The aim is to find, among 14 crystals of 5 elements, a crystal with an effective hole mass of 0.60 mₑ, to within 0.02 mₑ. Each candidate is calculated in turn with HSE06 in the unnamed plane-wave code.

The table below lists the band gap of every candidate, taken from earlier calculations.

```
candidate	structure	band gap (eV)
CdCu2SnSe2S2	Fmm2	0.934
CdCuAgGeTe4	I-4	0.617
Cu2HgSiSeS3	Cm	1.464
Ba2Na4SrCaBi4	C2/m	0.508
Y4Cu4Se3SO4	I4mm	2.453
CdCu2SnSeS3	Cm	1.078
AlTlCu2SeS3	P1	1.178
ZnCu2GeTeSe3	P1	1.069
AlGaCu2Te2Se2	C2	1.545
Al6Ag2AsP3Te4	Fmm2	1.302
Al3AgAsPTe2	I2_12_12_1	1.367
Cu2HgSiSe3S	Cm	1.145
CdCu2SnSe3S	Cm	0.820
Al2B4Sb2As3P	Cm	1.127
```

I rely on a trend from earlier results for crystals of 5 elements: those whose band gap is larger mostly have an effective hole mass that is larger. I start with CdCuAgGeTe4, which gives 0.17 mₑ. The result is below the target. Next is AlGaCu2Te2Se2, whose band gap is larger at 1.545 eV. It gives 0.30 mₑ. Too low. I pick Y4Cu4Se3SO4, with a larger band gap of 2.453 eV, and get 0.61 mₑ. The result is close enough to 0.60 mₑ. I take this crystal as the answer.